The aim is to find the pressure at which the volume per atom of PbSb2O6 (P-31m) reaches 14.74 Å³, within 0.05 Å³. Calculations with r2SCAN in VASP are used to answer this. Runs can be performed at 0, 2.5, 5 and 7.5 GPa, and at no settings in between.

The search begins at 7.5 GPa, with a result of 13.74 Å³.

At this point the result is too low. It is known that pressure lowers the volume per atom. This points the search toward 2.5 GPa, where the value is 14.35 Å³.

From the last two runs, a linear estimate puts the target at about −0.7 GPa. The closest setting available is 0 GPa, and there the result is 14.71 Å³.

The value is close enough to the target, and the search ends after three runs.